I searched 12 crystals that contain phosphorus for a band gap of 1.83 eV within 0.10 eV. The band gap of each candidate was computed individually with revPBE in GPAW. The crystal structures were relaxed beforehand with a different method, PBEsol. The search draws on the known mean atomic mass of each candidate, given in this table.

```
candidate	mean atomic mass (u)
LiTaP3HO10 (C2)	27.6
AlGaSbP (Pmm2)	62.4
In4Sb2AsP (Pmm2)	101.1
LiHgPO4 (Pnma)	43.2
Al2In4AsP5 (Pm)	61.9
Al3AsP2 (P3m1)	36.3
AlGa2InP2N2 (Pm)	46.4
In2B2AsPN2 (Pm)	48.1
ScGaP2O8 (P-4)	25.4
LiCdPO4 (Pnma)	30.6
NbWAsP3 (Cm)	74.1
Al4In8SbAsP10 (Cm)	63.9
```

For crystals that contain phosphorus, earlier results indicate that the band gap is mostly smaller where the mean atomic mass is higher. I chose the candidates accordingly.

I began with Al2In4AsP5, which gave 1.19 eV. With the result too low, a lower mean atomic mass was called for, and In2B2AsPN2 (48.1 u) came next, giving 0.00 eV. Against expectation, In2B2AsPN2 moved the value away from the target, and the mean atomic mass is therefore not the whole story. To bring the value up, I chose ScGaP2O8, whose mean atomic mass is lower at 25.4 u. Its result was 5.13 eV. A straight line through the last two results put the target at a mean atomic mass of about 40.0 u. Of the remaining candidates, LiHgPO4 came nearest (43.2 u) and gave 1.86 eV. Its value matches the target of 1.83 eV within the tolerance, so this is the crystal I was looking for.